### Locating the biaxial strain in the (100) plane that gives Sr2SnO4 (I4/mmm) a chosen minimum direct gap

For Sr2SnO4 (I4/mmm), the question is which biaxial strain in the (100) plane gives a minimum direct gap of 3.776 eV, to within 0.040 eV. It is answered with r2SCAN+D3(BJ) calculations in GPAW. Structures come from an earlier relaxation with PBEsol. Only the following settings can be calculated: -2.4, -1.2, 0, +1.2 and +2.4 %.

At -1.2 %, the first result is 4.145 eV. As the value is too high and the direction is not yet known, the next run is at -2.4 %. It yields 4.316 eV. A straight line through the last two runs reaches the target at about +1.4 %. The nearest available setting is +1.2 %, which gives 3.785 eV. The result is close enough to the target, and no further runs are needed.